Question: which strain along [001] under uniaxial stress gives BaTiO3 (P4mm) an electronic permittivity of 5.88, within 0.01? It is answered by runs with PBE in VASP. Results can be obtained for -0.8, 0, +0.8 and +1.6 %, and for no other settings.

The first run, at +1.6 %, gives 5.72. Result of the first run: too low, at an extreme setting. That leaves the settings on one side only. Next: +0.8 %, which gives 5.77. Drawing a straight line through the last two results puts the target at about −0.96 %, so −0.8 % is run next and gives 5.88. That result is close enough to the target of 5.88, and the search stops after three runs.